Formation energy of In4SbP3 (P-43m) as a function of share of P replaced by As

Goal of this search: a formation energy of −0.156 eV/atom for In4SbP3 (P-43m), with a tolerance of 0.001 eV/atom. The setting varied is share of P replaced by As. Calculations use LDA in CP2K. We may pick from 0, 33.3, 66.7 and 100 %. No other setting can be run.

Run one is at 0 %. It yields −0.152 eV/atom. The first run used the setting at one end of the range. Its result was too high. Only settings on one side remain, so 66.7 % comes next. It gives −0.161 eV/atom.

A straight line through the last two runs reaches the target near 30 %. The closest available setting is 33.3 %. It gives −0.156 eV/atom. That is close enough to −0.156 eV/atom. The search stops after three runs.

Below, the same runs are shown as a table, from first to last.

```
share replaced (%)  formation energy (eV/atom)
0                                       −0.152
66.7                                    −0.161
33.3                                    −0.156
```